# Screening crystals that contain lanthanum for a crystal with a given formation energy

We screen 14 crystals that contain lanthanum for a formation energy of -1.938 eV/atom, allowing 0.100 eV/atom, with sequential PBEsol calculations in SIESTA.

For each candidate, the volume per atom is known from earlier calculations, as the following table shows.

| candidate | structure | volume per atom (Å³) |
|---|---|---|
| Ba2LaCu3O7 | Pmmm | 13.6 |
| La3SnO | Pm-3m | 25.2 |
| LaGe3 | Cu3Au type | 21.2 |
| KLaHf2O6 | I-42m | 13.5 |
| La3Au4Sn4 | Immm | 24.4 |
| LaAlO3 | Imma | 10.9 |
| LaNi2As2 | I4/mmm | 17.0 |
| LaNbSe4 | I4_1/a | 27.9 |
| La2CdSiO6 | R-3 | 12.3 |
| La3AlO | Pm-3m | 24.9 |
| La2AlGaO6 | R-3 | 11.3 |
| La4B2N3O2 | Cm | 14.5 |
| LaAl3Cu | I4mm | 19.3 |
| LaCu2 | P6/mmm | 19.7 |

We select candidates using earlier results for crystals that contain lanthanum, in which a larger volume per atom mostly accompanies a higher formation energy.

We start with La2CdSiO6 and obtain a formation energy of -2.907 eV/atom.

A larger volume per atom should raise the result, so we calculate LaNi2As2, with 17.0 Å³, and find -0.824 eV/atom.

From a straight line through the two most recent results, the target corresponds to a volume per atom of about 14.5 Å³. The closest remaining crystal is La4B2N3O2 (14.5 Å³), with a result of -2.000 eV/atom.

This makes it the crystal sought, and the search stops here.